## Matching a wanted bulk modulus among crystals of three elements

Among 13 crystals of three elements, one is sought whose bulk modulus is 196.10 GPa, within 6.00 GPa. Each candidate is calculated in turn, using PET-OMAD-S+D3(BJ) in UPET 0.3.1. Below, the volume per atom of each candidate is given. All values stem from earlier calculations.

```
candidate                  volume per atom (Å³)
Ga2SbAs (P-4m2)                           24.66
AlGa2P3 (P3m1)                            19.69
Ga2In3As5 (Imm2)                          25.11
Ga7Sb2As5 (R3m)                           23.50
Ga3AlN4 (P3m1)                            10.96
HfSi7C8 (Pm)                              10.80
BaTiO3 (cubic perovskite)                 12.30
ZnCd2Te3 (Imm2)                           30.83
AlGa2Sb3 (P3m1)                           27.73
LiTaO3 (P4/mbm)                           11.09
LaOF (P4/nmm)                             16.36
AlGa2As3 (P3m1)                           22.09
Cd6SeS5 (P-4m2)                           24.54
```

Earlier results for crystals of three elements show that those with a larger volume per atom mostly have a lower bulk modulus. This guides the choice.

The first candidate is ZnCd2Te3. Its bulk modulus comes out as 47.72 GPa. This lies below the target. A crystal with a smaller volume per atom is tried next: BaTiO3, at 12.30 Å³. The result is 177.99 GPa. This is too low. So the next candidate should have a smaller volume per atom. It is Ga3AlN4, with a volume per atom of 10.96 Å³. It gives 192.78 GPa. This crystal fits. Three runs were made in all.